**Finding the biaxial strain in the (110) plane that gives Sr2TiO4 (I4/mmm) the volume per atom I want**

Which biaxial strain in the (110) plane brings the volume per atom of Sr2TiO4 (I4/mmm) to 13.468 Å³, within 0.040 Å³, can be answered with rigid-ion Morse calculations in LAMMPS, and that is what was done here. The calculations can only be done at -2, -1, 0, +1 and +2 %, not at values in between.

The search begins at 0 %, which gives 13.840 Å³. The value so far is too high, and since stretching a crystal usually gives it more volume, the next setting to try is −2 %, which gives 13.452 Å³. This is close enough to the target of 13.468 Å³, and the search ends after two runs.